Using PET-MAD-S 1.6 in UPET 0.3.1, calculate the maximum zone-centre phonon frequency without LO shift of 9 crystals of space group R3m that contain selenium one by one until one comes to 277.2 cm⁻¹ within 3.0 cm⁻¹. Each candidate's mean atomic mass, known beforehand, is listed below.

```
candidate,mean atomic mass (u)
Cu3AsSe3S,66.82
Zn3Cd2Se2S3,67.51
Cd2Hg5Se7,127.18
Sn4Te3SeS4,88.74
Mg2Cd2Te3Se,91.90
MgPbSe2,97.36
MgHgSe2,95.71
MgZnSeS,50.18
Hg5Se2S3,125.71
```

Within crystals of space group R3m that contain selenium, earlier results suggest that a higher mean atomic mass mostly means a lower maximum zone-centre phonon frequency without LO shift. Candidates picked with that in mind. Started with Cd2Hg5Se7. Its maximum zone-centre phonon frequency without LO shift comes out at 185.5 cm⁻¹. Too low, so next a crystal with a lower mean atomic mass: Zn3Cd2Se2S3 (mean atomic mass 67.51 u), which gives 338.7 cm⁻¹. The last two results, joined by a straight line, meet the target at a mean atomic mass of about 91.46 u. Of the remaining crystals, Mg2Cd2Te3Se (91.90 u) is closest. It gives 307.2 cm⁻¹. Going to a higher mean atomic mass because the value is too high: MgHgSe2, mean atomic mass 95.71 u, result 278.8 cm⁻¹. This crystal meets the target of 277.2 cm⁻¹. Search ended after four runs.